### Looking for the thickness of a film with (001) faces that gives InN (rock salt) the wanted mean nearest-neighbour distance

This search looks for the thickness of a film with (001) faces that brings the mean nearest-neighbour distance of InN (rock salt) to 2.3123 Å (tolerance 0.0010 Å). Calculations use PBEsol in VASP 6.6.1. The available settings are limited to 4.7, 9.3, 14 and 18.6 Å, and the answer must be sought among these.

At 18.6 Å the first run comes out at 2.3149 Å. Since the first run already used an extreme setting and its value was too high, the search can only move one way. 14 Å is next and gives 2.3117 Å. This falls within the tolerance of the target, and the search ends after two runs.